Band gap of AlGa3O6 (Cm) as a function of pressure

The aim is the pressure giving AlGa3O6 (Cm) a band gap of 5.046 eV, within 0.020 eV, found by PBE0@PBE calculations in GPAW. Structures had previously been relaxed with PBE. The runs are restricted to 0, 2, 4 and 8 GPa.

The first run, at 0 GPa, gives 4.931 eV. With the first run at the end of the range already too low, the remaining candidates lie on one side. Of these, 4 GPa comes next and gives 5.139 eV. By a straight line through the two latest runs, the target lies at about 2.2 GPa, so 2 GPa is next, giving 5.037 eV. This meets the target within the tolerance and concludes the search.